The search concerns 12 crystals of four elements, of which one with an effective hole mass of 2.01 mₑ (within 0.07 mₑ) is wanted. Each effective hole mass is calculated separately with LDA in Quantum ESPRESSO. The band gap of each candidate is known from earlier calculations and is listed below.

```
candidate           band gap (eV)
Al2In3AsP4 (R3m)            0.756
YScTa2O8 (P2)               4.047
Sc3GaIn2N6 (C2/m)           0.445
Na2CdSe2O6 (R-3m)           3.843
Al4GaInP6 (P3m1)            0.995
AlIn3B2N6 (P31m)            0.921
Mg2CdHg2S5 (I-4m2)          0.780
Al2Ga3InN6 (Cm)             2.001
CaZnHgTe3 (P3m1)            0.365
AlInHgSe4 (I-4)             0.808
HfTiPb2O6 (Fm-3m)           2.389
Ti2Pt2SiGe (P-4m2)          0.871
```

Earlier results for crystals of four elements indicate that a larger band gap mostly comes with a larger effective hole mass, and the candidates are chosen with this in mind.

The first candidate is Al4GaInP6, for which an effective hole mass of 0.36 mₑ is obtained.

As the value is too low, HfTiPb2O6 is calculated next, its band gap being larger at 2.389 eV. The result is 0.43 mₑ.

This is too low, so a crystal with a larger band gap is taken next: YScTa2O8, with 4.047 eV. It gives 1.99 mₑ.

With this result, the search is concluded. This crystal meets the target.